Locating the strain along [0001] under uniaxial stress that sets the minimum direct gap of SiO2 (P6_222)

The aim was to find the strain along [0001] under uniaxial stress that brings the minimum direct gap of SiO2 (P6_222) to 7.80 eV, within 0.01 eV. The calculations used HSE06@PBE in GPAW. Structural relaxation was carried out earlier with a separate method, r2SCAN. The accessible settings are restricted to -1.6, -0.8, 0, +0.8 and +1.6 %.

At 0 %, the first calculation gave 7.73 eV. The result fell short of the target. A second run at +1.6 % was needed to see which way to move, and it gave 7.65 eV. Drawing a straight line through the last two results gives about -1.40 % for the target. The closest setting available, -1.6 %, gave 7.80 eV. With 7.80 eV at -1.6 %, the target was reached.